Using PBE+D3 in SIESTA 5.4.2, we calculate the band gap of 11 crystals that contain sulfur one after the other until one of them comes within 0.050 eV of 0.276 eV. From earlier calculations, the formation energy of each candidate is already known. The values are listed below.

| candidate | formation energy (eV/atom) |
|---|---|
| Si2SnS6 (C2) | −0.65 |
| Mg5ZnS6 (P4/mmm) | −1.52 |
| ZnCd5Se4S2 (P3m1) | −0.65 |
| Cd2HgS3 (P6_3mc) | −0.71 |
| GaS (P6_3mc) | −0.76 |
| Zn2HgS3 (P6_3mc) | −0.78 |
| Ga2In2Se3S (Cm) | −0.61 |
| BiSbTe2S (Cm) | −0.25 |
| In4TeSe2S (P3m1) | −0.52 |
| Sb4Se3SI4 (Pm) | −0.54 |
| Al2S3 (R-3c) | −1.20 |

In crystals that contain sulfur, as earlier results show, the band gap mostly decreases as the formation energy becomes higher. This served as our guide in the search.

First we calculate Sb4Se3SI4 and obtain 1.218 eV. Too high, so we move to a higher formation energy. The candidate BiSbTe2S has −0.25 eV/atom and gives 0.247 eV. This is within the tolerance of the target value, so this crystal is the one we wanted and no further candidates need to be checked.